Calculations with PBEsol in VASP were used to locate the pressure at which the volume per atom of TiRuO4 (P2_1/c) came to 9.50 Å³, within 0.02 Å³. Only the settings 0, 2.5, 5 and 10 GPa were available for the calculations.

The first run, at 10 GPa, gave 9.18 Å³. The next step followed from the fact that pressure lowers the volume per atom. Given that the value so far was too low, 5 GPa was evaluated and produced 9.33 Å³. A linear estimate from the last two runs placed the target near -0.7 GPa. The run at 0 GPa, the closest available setting, yielded 9.49 Å³. The target of 9.50 Å³ was thus met within the tolerance, and no further runs were made.